Calculations with PBE+D3(BJ) in VASP 6.6.1 were used to determine at which strain along [1-100] under uniaxial stress the transverse strain of GaIn3Se4 (P3m1) comes to -0.256 %, within 0.050 %. Runs are available at -2, -1, +1 and +2 % and at no other settings, which means the setting in question can only be one of these.

The initial run is made at +2 % and gives -0.495 %. It is known that a crystal that is stretched in one direction usually shrinks across it. With the current value too low, this pointed the search toward +1 %, and the run there gave -0.252 %. The result is within the tolerance of the target, which concludes the search. Interpolated between the runs, the setting for exactly -0.256 % comes to about +1.02 %.